## Crystals of three elements: screening for a given maximum zone-centre phonon frequency without LO shift

This page records a search among 12 crystals of three elements for a maximum zone-centre phonon frequency without LO shift of 644 cm⁻¹ (tolerance 30 cm⁻¹). Calculations were done one by one with PET-OMAD-S in UPET. I collected the mean nearest-neighbour distance of the candidates from earlier calculations in this table:

| candidate | structure | mean nearest-neighbour distance (Å) |
|---|---|---|
| LaScSn | I4/mmm | 3.13 |
| Cd2SeS | P3m1 | 2.55 |
| ReTeS | F-43m | 2.49 |
| GaInS3 | R3c | 2.41 |
| InB3P4 | P-4m2 | 2.05 |
| GePbP2 | I-42d | 2.47 |
| InSbTe2 | R-3m | 3.11 |
| SnPbO3 | P4mm | 2.14 |
| RbBC7 | Amm2 | 1.62 |
| Mg2Cd3Ag3 | P-6m2 | 2.93 |
| LiInSe2 | I4/mcm | 2.75 |
| ZrSi5C6 | P3m1 | 1.91 |

Earlier results for crystals of three elements show that those with a larger mean nearest-neighbour distance mostly have a lower maximum zone-centre phonon frequency without LO shift. I used this to guide the choice.

I began with RbBC7 and got 1475 cm⁻¹. To bring the value down I chose Cd2SeS, with a larger mean nearest-neighbour distance (2.55 Å). It gives 261 cm⁻¹. By a straight line through the two latest results, the target lies near a mean nearest-neighbour distance of 2.26 Å. So next is SnPbO3, at 2.14 Å: 633 cm⁻¹. This is the crystal I was looking for, so the search ends here.